Finding the biaxial strain in the (110) plane that gives GaCuSe2 (I-42d) a target minimum direct gap

For GaCuSe2 (I-42d), we search for the biaxial strain in the (110) plane that gives a minimum direct gap of 0.535 eV within 0.010 eV, using r2SCAN+D3(BJ) in the unnamed code. The data set contains runs at 0, +0.75, +1.5 and +2.25 % only.

The first run, at +0.75 %, gives 0.602 eV. That is too high, and one run does not show which way to go, so a second run follows at +2.25 %. It gives 0.510 eV. A linear estimate from the last two runs puts the target near +1.84 %. We run at +1.5 %, the closest setting available, and obtain 0.562 eV. Between +1.5 % and +2.25 % the result passes the target of 0.535 eV, but both values stay outside the tolerance and no further setting is available. The best result is 0.510 eV, at +2.25 %. A straight line through the two results reaches the target at about +1.89 %.